Using rigid-ion Morse in LAMMPS, I vary the biaxial strain in the (0001) plane until the mean nearest-neighbour distance of Mg2SiGeO6 (R3) is 1.832 Å to within 0.001 Å. My runs have to be done at one of -2, -1, 0, +1 and +2 %.

Run 1 at 0 %: 1.826 Å. So far the result is too low. I know that stretching a crystal usually moves its atoms apart, so the next setting to try was +2 %. It gave 1.836 Å. A straight line through the last two runs reaches the target at about +1.2 %. The nearest setting available is +1 %, which gives 1.831 Å. Good enough: the result is within tolerance, and I made three runs in total.